## Matching a wanted maximum zone-centre phonon frequency without LO shift within crystals of space group Pm that contain nitrogen

We search 13 crystals of space group Pm that contain nitrogen for a maximum zone-centre phonon frequency without LO shift of 809.78 cm⁻¹, within 20.00 cm⁻¹. Each candidate is calculated in turn with PET-OMat-S+D3(BJ) in UPET. The following table lists the volume per atom of the candidates. All values come from earlier calculations.

```
candidate	volume per atom (Å³)
Sc2Al3B3N8	9.43
Hf3Ge3N8	14.34
GeSn2N4	14.87
YAlGa2N4	12.71
V3B3N8	9.60
ScAlGa2N4	11.91
GeSn5N8	15.64
B3As3N8	9.80
AlGa3In4N8	13.41
Hf5GeN8	15.18
SiGeSnN4	12.75
AlGa2BN4	9.72
Ta3B3N8	11.08
```

For crystals of space group Pm that contain nitrogen, a larger volume per atom mostly goes with a lower maximum zone-centre phonon frequency without LO shift. The search uses this trend to pick candidates.

For V3B3N8, the first candidate, the maximum zone-centre phonon frequency without LO shift is 1318.48 cm⁻¹. Since the result is too high, GeSn2N4 comes next. Its volume per atom of 14.87 Å³ is larger. The calculation gives 812.71 cm⁻¹. The crystal matches the target within the tolerance. The search ends.